The question here is which of the 10 crystals of space group Pmm2 comes to a density of 8.5 g/cm³, to within 0.3 g/cm³. Calculations are done one candidate at a time, with r2SCAN in VASP.

Known values of mean atomic mass for all candidates:

| candidate | mean atomic mass (u) |
|---|---|
| AlCuAg2 | 76.57 |
| In4Sb3P | 106.94 |
| TaNbP2 | 83.95 |
| HfTi2VSi4 | 54.69 |
| MgSnP2C2 | 38.16 |
| Ga4Sb3P | 84.39 |
| CoIrAsP | 89.26 |
| Al4Sb3P | 63.02 |
| In3Cu2Au2Sn | 123.03 |
| MgCdSeS | 61.94 |

For crystals of space group Pmm2, earlier results link a higher mean atomic mass to a higher density in most cases, so candidates were chosen with this in mind.

First candidate: HfTi2VSi4, 6.0 g/cm³.

To bring the value up, a candidate with a higher mean atomic mass is needed. AlCuAg2, whose mean atomic mass is 76.57 u, gives 8.4 g/cm³.

The result for AlCuAg2, 8.4 g/cm³, satisfies the target, and the search ends after two runs.